Which of 13 crystals of space group Cm that contain arsenic has a longitudinal speed of sound of 4.933 km/s, within 0.080 km/s? We calculate the longitudinal speed of sound with PBEsol in VASP, one candidate at a time. The table below gives the mean nearest-neighbour distance for each candidate, taken from earlier calculations.

| candidate | mean nearest-neighbour distance (Å) |
|---|---|
| Ga4Sb2AsP | 2.4599 |
| Al3Ga3SbAs3P2 | 2.4185 |
| NbAsP | 2.5133 |
| Ga5Sb4As | 2.5716 |
| Al2In3As3P2 | 2.4819 |
| Mg6SbAs3 | 2.6770 |
| Ga2InAsP2 | 2.3985 |
| Al4Sb3As | 2.5690 |
| B6Sb5As | 2.1798 |
| Al4SbAs2P | 2.4391 |
| AsP2N5 | 1.6909 |
| AlIn2As2P | 2.4598 |
| Al3Ga3Sb2As3P | 2.4487 |

Earlier results show that, for crystals of space group Cm that contain arsenic, the longitudinal speed of sound is mostly lower where the mean nearest-neighbour distance is larger. This is the rule we use to pick candidates.

The search opens with B6Sb5As, whose calculated longitudinal speed of sound is 6.196 km/s. We are too high, which points to a crystal with a larger mean nearest-neighbour distance. With 2.4819 Å, Al2In3As3P2 fits, and it gives 4.928 km/s. That makes this crystal the one we wanted, and the search is done.